Using PBEsol in VASP, we search for the biaxial strain in the (001) plane at which the density of GaIn2As3 (I-4m2) equals 5.577 g/cm³ to within 0.009 g/cm³. The only settings at which we can run the calculation are -1.2, 0, +1.2 and +2.4 %.

The search opens with a run at +2.4 %, which gives 5.394 g/cm³. To correct a value that is too low, we use the fact that stretching a crystal usually lowers its density. It points to 0 % as the next setting, for which we find 5.507 g/cm³. Fitting a straight line to the last two points, we expect the target at about −1.5 %, so the next run is at −1.2 %, the nearest available setting. It yields 5.573 g/cm³. Since this is within the tolerance of the target, the search ends at this point.